The question is which biaxial strain in the (001) plane brings the strain normal to the plane of Ba2SrSn3O9 (P4/mmm) to −1.863 %, within 0.200 %. Each run uses rigid-ion Morse in LAMMPS 22 Jul 2025. The search is limited to runs at -3, -1.5, +1.5 and +3 %.

Run one: −1.5 %, with 1.098 %. It is known that a crystal that is stretched in a plane usually gets thinner across it. With the current value too high, the next setting is +3 %, giving −1.870 %. The result lies within tolerance, and the search is complete after two runs.